For W3MoO12 (P4mm), the biaxial strain in the (001) plane required to bring the strain normal to the plane to -0.56 %, within 0.10 %, was established by a series of PET-OMat-S calculations with UPET. Runs can be performed only at the settings -1.6, -0.8, +0.8 and +1.6 %, and no intermediate values are accessible.

The first calculation, performed at -1.6 %, yielded 1.56 %. The value obtained so far was too high. Since a crystal that is stretched in a plane usually gets thinner across it, the search moved to +0.8 %, which gave -0.60 %. This is within the tolerance, and the search was therefore ended. Interpolation between the runs places a value of exactly -0.56 % at about +0.756 %.